**Which of the films that contain yttrium reaches a given ionisation energy**

This part of the data set asks which of 8 films that contain yttrium has an ionisation energy of 2.847 eV, within 0.090 eV. The ionisation energy is calculated for one candidate at a time with PBEsol in Quantum ESPRESSO.

The table below lists the band gap of each candidate, taken from earlier calculations.

| candidate | crystal structure | film | band gap (eV) |
|---|---|---|---|
| Y10S2O13(100) | – | 11 Å, S at the surface | 2.207 |
| LaYV2O8(100) | I-4m2 | 7.3 Å | 3.128 |
| YN(110) | rock salt | 10.3 Å | 0.465 |
| RbYCdAs2(010) | Cmc2_1 | 15.0 Å | 0.381 |
| Ba2YTaO6(110) | Fm-3m | 6.0 Å | 2.315 |
| Y2ScAlN4(010) | C2/m | 8.1 Å | 0.622 |
| Y2Al5In3N10(11-20) | – | 8 Å, Y at the surface | 1.457 |
| Ba2YNbO6(110) | Fm-3m | 11.9 Å | 2.600 |

Within films that contain yttrium, previous results show a link between the two properties: a larger band gap mostly means a higher ionisation energy. The next candidate is chosen with this in mind.

First, Ba2YNbO6(110) is calculated. Its ionisation energy is 5.277 eV.

That is above the target. The next candidate therefore has a smaller band gap: YN(110), at 0.465 eV, which gives 2.882 eV.

This crystal meets the target of 2.847 eV, which ends the search.